For ZnCd3Te4 (Cm), the question is which share of Cd replaced by Mg gives an effective electron mass of 0.144 mₑ, with a tolerance of 0.006 mₑ. The runs use HSEsol in VASP 6.6.1. Structural relaxation was done beforehand with PBEsol, a different method from that of the calculations themselves. Calculations are available only at 0, 33.3, 66.7 and 100 %.

A first run at 0 % yields 0.103 mₑ.

The search began at the end of the range of settings, where the result came out too low. This leaves settings on one side only. With 33.3 % the calculation gives 0.125 mₑ.

A straight line through the last two runs reaches the target at about 62 %. The nearest available setting is 66.7 %, which gives 0.157 mₑ.

Neither 33.3 % nor 66.7 % gives a result within the tolerance, even though they are neighbours and the target of 0.144 mₑ lies between their results. The closer one is 66.7 %, at 0.157 mₑ. A straight-line estimate puts the target at about 53 %.

The table below lists all of these runs in the order in which they were made.

```
share replaced (%)  electron mass (mₑ)
0                                0.103
33.3                             0.125
66.7                             0.157
```